For SrHfAl2O6 (R32), the aim was to find the pressure at which the volume per atom reaches 10.178 Å³, to within 0.010 Å³. The calculations were made with r2SCAN in the unnamed plane-wave code. As it stands, we can compute results at 0, 1.5, 3 and 4.5 GPa and at no other settings.

The first run, at 1.5 GPa, gave 10.099 Å³.

It is known that pressure lowers the volume per atom. As the value was too low, the next run used 0 GPa, and the result was 10.177 Å³. With this result the target is met within the tolerance, after two runs.